The question is which of 16 silicon-doped crystals that contain phosphorus has a substitution energy of 1.6 eV, within 0.1 eV. The substitution energy is calculated with PET-OMat-S+D3(BJ) in UPET, one candidate at a time. Earlier calculations give the change in volume per atom of each candidate, as listed in the table below.

| candidate | crystal structure | defect | change in volume (%) |
|---|---|---|---|
| GaInSbP | P3m1 | Si-doped, cell of 32 atoms | 0.115 |
| AlGaIn2P4 | P3m1 | Si-doped, cell of 32 atoms | -0.628 |
| AlGa3P4 | P-43m | Si-doped, cell of 32 atoms | -0.818 |
| In5BP2N4 | P3m1 | Si-doped, cell of 36 atoms | -2.272 |
| AlGa5As3P3 | Cm | Si-doped, cell of 36 atoms | -0.127 |
| ZnSnP2 | I-42d | Si-doped, cell of 32 atoms | -2.226 |
| In4As3P | P-43m | Si-doped, cell of 32 atoms | 0.399 |
| Al6SbAsP4 | Cm | Si-doped, cell of 36 atoms | 0.734 |
| Ga6As5P | P3m1 | Si-doped, cell of 36 atoms | -0.250 |
| In3SbAsP | Pm | Si-doped, cell of 24 atoms | -0.548 |
| AlBP2 | P3m1 | Si-doped, cell of 36 atoms | 2.434 |
| Al5B2As5P2 | R3m | Si-doped, cell of 42 atoms | -0.617 |
| AlGa4P5 | R3m | Si-doped, cell of 30 atoms | 0.960 |
| BP | wurtzite | Si-doped, cell of 36 atoms | 0.554 |
| Al2GaB3P3N3 | P-62m | Si-doped, cell of 36 atoms | -2.708 |
| GaAlP2 | P-4m2 | Si-doped, cell of 32 atoms | -0.858 |

Within silicon-doped crystals that contain phosphorus, previous results suggest that a larger change in volume per atom usually comes with a higher substitution energy, so the change in volume per atom serves as a guide.

First to be calculated is Si-doped In3SbAsP, which comes out at 1.2 eV. To bring the result up, a crystal with a larger change in volume per atom is needed, and Si-doped GaInSbP, with a change in volume per atom of 0.115 %, gives 1.1 eV. Contrary to the rule of thumb, Si-doped GaInSbP took the result further from the target, which shows that the change in volume per atom does not decide the matter alone. The search goes on. As the result is too low, the search moves to a larger change in volume per atom and takes Si-doped Al6SbAsP4 (0.734 %), which comes out at 2.0 eV. By a linear estimate from the last two results, the target corresponds to a change in volume per atom near 0.459 %. The closest remaining candidate is Si-doped In4As3P (0.399 %), which yields 1.3 eV. A linear estimate through the previous two points places the target at a change in volume per atom near 0.543 %. Of the untried candidates, Si-doped BP with 0.554 % lies closest and comes out at 1.6 eV. The result lies within the allowed deviation from the target, and this crystal ends the search.